We are looking for a crystal among 9 crystals of space group C2 whose effective electron mass is 0.22 mₑ, to within 0.02 mₑ. Each candidate is calculated with PBEsol in VASP 6.6.1, one after the other.

For each candidate, the band gap is known from previous calculations, as listed below.

| candidate | band gap (eV) |
|---|---|
| GaIn3Hg2Se8 | 0.599 |
| LiScAs2O7 | 3.593 |
| Al2Cu2TeS3 | 1.157 |
| Li6HS2Cl | 3.142 |
| Al2In5N7 | 0.543 |
| Cs2Ag2SiGeO6 | 1.544 |
| LiAgP2Se6 | 0.584 |
| Al6Sb2AsP3 | 0.876 |
| KInP2O7 | 3.963 |

Among crystals of space group C2, a larger band gap has mostly gone together with a larger effective electron mass in earlier results. That trend helps decide which candidate to try next.

A first run for LiScAs2O7 yields 0.57 mₑ. The target lies lower, so we went to a crystal with a smaller band gap: Al2Cu2TeS3, at 1.157 eV, which gives 0.22 mₑ. This crystal is the one we were looking for, so the search stops here.